## How the pressure changes the maximum atomic spin moment of VW2MoS8 (P3m1)

In this example we search for a value of the pressure. At that value, the maximum atomic spin moment of VW2MoS8 (P3m1) should be 0.844 μB, give or take 0.004 μB. We use PBE in CP2K 2026.2 for every run. Before these calculations, the structures were relaxed. The method used for that step was PBE+D3(BJ). Keep in mind that only a few settings are available. They are 0, 0.5, 1, 1.5 and 2 GPa.

Let us start with 0 GPa. The result is 0.866 μB.

The first run sat at one end of the range of settings, and its result came out too high. That leaves settings on one side only. The next run, at 0.5 GPa, gives 0.844 μB. This result is within the tolerance. No more runs are needed.